## Choosing among crystals that contain germanium by minimum direct gap

The task is to find, among 13 crystals that contain germanium, a crystal whose minimum direct gap is 1.194 eV. A deviation of 0.090 eV is allowed. The calculations use rVV10 in the unnamed plane-wave code, one crystal after another.

From earlier calculations, each candidate has a known volume per atom. The table gives them.

| candidate | volume per atom (Å³) |
|---|---|
| Y3GeSbS7 (P3m1) | 24.872 |
| GeSnBi4Te8 (P-1) | 34.785 |
| TiGeTe6 (C2/m) | 30.826 |
| ZnGeSn2O4 (P4/nmm) | 16.308 |
| HfTa2GeO8 (Pmm2) | 11.914 |
| Lu2Ge2O5 (P-3m1) | 14.534 |
| InGeBi3Se7 (P3m1) | 28.190 |
| CdGe2Cl6 (P-3m1) | 25.745 |
| MgSiGe2O5 (P3m1) | 13.466 |
| GeBiSbSe4 (R3m) | 27.806 |
| InGe2SbS5 (P3m1) | 22.684 |
| SiGeO4 (I4_1/a) | 11.351 |
| ScGeSbTe4 (R3m) | 31.218 |

What do earlier results tell us? For crystals that contain germanium, the minimum direct gap is mostly smaller when the volume per atom is larger. We pick candidates with this in mind. The search begins with InGeBi3Se7, which gives 0.389 eV. We are too low. A crystal with a smaller volume per atom should help. InGe2SbS5 has 22.684 Å³ and gives 0.769 eV. A linear estimate from the last two results gives a volume per atom of about 16.526 Å³. Among the crystals left, ZnGeSn2O4 is nearest, at 16.308 Å³. There we get 0.990 eV. The result lies below the target. So we turn to MgSiGe2O5, which has a smaller volume per atom of 13.466 Å³. Its value is 0.282 eV. For MgSiGe2O5 the value moved the wrong way. The rule of thumb fails here. The volume per atom alone does not decide the result. We continue. We are too low. A crystal with a smaller volume per atom should help. SiGeO4 has 11.351 Å³ and gives 3.170 eV. Fit a straight line to the last two results. The target then lies at a volume per atom of roughly 12.798 Å³. So we take HfTa2GeO8, whose volume per atom is 11.914 Å³. It gives 1.239 eV. This matches the target of 1.194 eV, so this crystal is the answer.